Using GPAW with HSE06@PBE, we go through 12 crystals of space group Fdd2, one at a time, to find a band gap of 1.193 eV within 0.200 eV. Structural relaxation was done in a separate step with r2SCAN, ahead of these calculations. The candidates and their mean atomic mass, which is known in advance, are as follows.

```
candidate,mean atomic mass (u)
P2S5,31.7
HfP2S6,48.1
BaTeF6,47.4
Ba3P4,76.6
Ca3P4,34.9
Sb2O3,58.3
Au2O3,88.4
Sr3Sb4,107.1
Cs2Se,114.9
Sr3As4,80.4
P2O5,20.3
Sr3P4,55.3
```

Earlier results give us a hint for crystals of space group Fdd2. Those whose mean atomic mass is higher mostly have a band gap that is smaller, so we pick candidates with that in mind.

Our first calculation is for HfP2S6, and it gives a band gap of 3.448 eV. With the result above the target, the next choice is Ba3P4, which has a higher mean atomic mass of 76.6 u. Its result is 1.073 eV. That meets the target of 1.193 eV, and this crystal is the one we were after.